Matching a wanted net spin moment per atom within a set of films that contain rhodium

We now ask which of 11 films that contain rhodium has a net spin moment per atom of 0.939 μB, within 0.050 μB. The net spin moment per atom is calculated with PBE in VASP, one candidate at a time.

For reference, we list the density of states near the Fermi level of each candidate. These values come from earlier calculations.

| candidate | crystal structure | film | DOS within 0.2 eV of the Fermi level (states/eV per atom) |
|---|---|---|---|
| Co2Pt3Rh(101) | P4/mmm | 5.3 Å | 1.45 |
| Co2Rh(010) | Immm | 7.2 Å | 1.39 |
| PdPtRh(0001) | – | 14 Å, Pt at the surface | 2.02 |
| PtRh(111) | – | 9 Å, Rh at the surface | 1.99 |
| Zr2Fe3Rh5(110) | – | 11 Å, Zr at the surface | 1.04 |
| Co2RhRu(110) | P4/mmm | 7.4 Å | 1.70 |
| Co4Rh(10-10) | – | 11 Å, Rh at the surface | 1.03 |
| AlFeRh2(110) | – | 8 Å, Fe at the surface | 0.67 |
| NiPdRh(0001) | – | 14 Å, Ni at the surface | 1.91 |
| Fe2CoRh(001) | Cmcm | 6.2 Å | 0.73 |
| Co2Rh3Re5(110) | – | 10 Å, Co at the surface | 1.31 |

Earlier results for films that contain rhodium show that those with a higher density of states near the Fermi level mostly have a smaller net spin moment per atom. We use this to guide the choice of candidates. For Fe2CoRh(001), the first crystal we calculate, the net spin moment per atom is 2.163 μB. The result is above the target. We therefore choose a candidate with a higher density of states near the Fermi level, namely Co2RhRu(110) at 1.70 states/eV per atom, and obtain 0.791 μB. From a linear estimate based on the last two runs, the target should lie at a density of states near the Fermi level near 1.60 states/eV per atom. The closest candidate left is Co2Pt3Rh(101), with 1.45 states/eV per atom. Its result is 0.918 μB. That matches the target of 0.939 μB, so this is the crystal we wanted, and the search is complete after three runs.